This search covers 11 crystals that contain zirconium. The target is an effective hole mass of 0.70 mₑ, within 0.02 mₑ. We run rev-vdW-DF2 in VASP for one candidate at a time.

Earlier calculations give the band gap of each candidate. The table lists them.

```
candidate    structure  band gap (eV)
ZrHf4Se10         C2/m            0.3
ZrPtSe2S2           Pm            0.4
Zr2Sn3Se5S5       P3m1            0.5
ZrPtS4            P2/m            0.6
ZrSnF6            P2/c            4.1
ZrHfSn2S8           Pm            0.8
Zr4HfPtS12        C2/m            0.8
Zr2Se3S             Cm            0.3
ZrS2         CdI2 type            0.7
ZrSn2S6          P-3m1            0.9
ZrNCl             R-3m            1.7
```

Earlier results for crystals that contain zirconium show a pattern. Those with a larger band gap mostly have a larger effective hole mass. This guides our choice.

1. We start with ZrPtS4. Its effective hole mass comes out as 0.57 mₑ.
2. The result is too low. Next comes a crystal with a larger band gap. We take ZrSn2S6 (0.9 eV) and get 0.85 mₑ.
3. A straight line through the last two results puts the target at a band gap of about 0.7 eV. Of the crystals left, ZrS2 comes nearest, with 0.7 eV. It gives 0.69 mₑ.

This matches the target of 0.70 mₑ. The search ends here.